Among 14 crystals of space group Fm-3m, we seek a Debye temperature of 554 K, allowing a deviation of 20 K. Calculations with LDA in VASP 6.6.1 proceed one candidate at a time. Earlier calculations give the volume per atom of each candidate, as the following table lists.

<table>
<tr><th>candidate</th><th>volume per atom (Å³)</th></tr>
<tr><td>Cs2NaFeF6</td><td>15.2</td></tr>
<tr><td>Cs2NaBiF6</td><td>17.8</td></tr>
<tr><td>Sr2ZrSnO6</td><td>13.4</td></tr>
<tr><td>SrCaTi2O6</td><td>11.3</td></tr>
<tr><td>Ba2ZrSnO6</td><td>14.1</td></tr>
<tr><td>SrZr2PbO6</td><td>13.9</td></tr>
<tr><td>K2TeCl6</td><td>26.0</td></tr>
<tr><td>SrTi2SnO6</td><td>11.6</td></tr>
<tr><td>Ba2ZrPbO6</td><td>14.7</td></tr>
<tr><td>BaSrZr2O6</td><td>14.1</td></tr>
<tr><td>Mg6SiTe2C</td><td>20.5</td></tr>
<tr><td>Cs2NaAlF6</td><td>14.7</td></tr>
<tr><td>SrTi2PbO6</td><td>11.6</td></tr>
<tr><td>Ba2ZrTiO6</td><td>13.3</td></tr>
</table>

The choice of the next candidate follows a trend seen in earlier results for crystals of space group Fm-3m: a larger volume per atom mostly comes with a lower Debye temperature. The first candidate is Cs2NaFeF6, and its Debye temperature comes out as 310 K. The value lies below the target. We therefore choose SrCaTi2O6, with a smaller volume per atom of 11.3 Å³, and obtain 749 K. The last two results, joined by a straight line, point to a volume per atom of about 13.0 Å³. Of the candidates left, Ba2ZrTiO6 (13.3 Å³) comes closest, and its calculation returns 585 K. From a linear estimate through the last two points, the target requires a volume per atom near 13.7 Å³. The nearest remaining candidate is SrZr2PbO6, at 13.9 Å³, which gives 505 K. This result is too low, so we turn to a crystal with a smaller volume per atom: Sr2ZrSnO6, whose volume per atom is 13.4 Å³. It gives 560 K. This is the crystal the search looks for, and the search ends after five runs.